Which of 11 crystals of space group Cmmm that contain germanium had a formation energy of −0.39 eV/atom, within 0.08 eV/atom? The formation energy was calculated for one candidate at a time with PBEsol in VASP.

Earlier calculations had already given the volume per atom of each candidate, as listed below.

\begin{tabular}{lr}
\hline
candidate & volume per atom (Å³) \\
\hline
SiGe2PbO8 & 10.07 \\
Fe2GeO & 11.49 \\
CaMgScGe2 & 20.98 \\
Ge3PbO8 & 10.52 \\
SiGeSn2O8 & 10.36 \\
ZrHf2GeO8 & 11.69 \\
CdAuGe8 & 20.46 \\
TiVGe2 & 14.75 \\
Zn2GeO4 & 10.45 \\
Ge3SnSe4 & 22.67 \\
HfSiGeSnO8 & 10.44 \\
\hline
\end{tabular}

The choice of candidates drew on a pattern seen earlier in crystals of space group Cmmm that contain germanium: where the volume per atom was larger, the formation energy was mostly higher as well.

First came Ge3PbO8, and its formation energy turned out to be −1.50 eV/atom. Since the value was below the target, TiVGe2 was tried next, with a larger volume per atom of 14.75 Å³. The result was −0.34 eV/atom. This was the crystal in question, since its value lay within the tolerance of the target.